# Finding which of the crystals that contain arsenic reach a wanted density of states near the Fermi level

The question is which of 11 crystals that contain arsenic has a density of states near the Fermi level within 0.01 states/eV per atom of 0.11 states/eV per atom. Calculations with TPSS in VASP 6.6.1 are made for one candidate after another. Before these calculations, all structures were relaxed with r2SCAN.

The candidates and their known mean atomic masses are listed below.

| candidate | structure | mean atomic mass (u) |
|---|---|---|
| Nb2AsC | P6_3/mmc | 68 |
| CoPdAsP | Pmm2 | 68 |
| Ta2Nb3As5 | C2/m | 102 |
| TaNbAs2 | R-3m | 106 |
| YAl2InAs4 | P4/mmm | 70 |
| AsO2 | P4_2/mnm | 36 |
| CoNiAsP | Pmm2 | 56 |
| Al3Ga2AsN4 | Imm2 | 35 |
| BaPd2As2 | I4/mmm | 100 |
| Sr2Ti2As2OF2 | I4/mmm | 53 |
| CoPtAsP | Pmm2 | 90 |

Within crystals that contain arsenic, earlier results show a trend. Those whose mean atomic mass is higher mostly have a density of states near the Fermi level that is higher. This trend guides which candidate is taken next. The first candidate is CoPtAsP. Its density of states near the Fermi level comes out as 0.61 states/eV per atom. The result is above the target. The next candidate, Al3Ga2AsN4, has a lower mean atomic mass of 35 u and gives 0.11 states/eV per atom. This value is within the tolerance. The search thus ends after two runs with this crystal.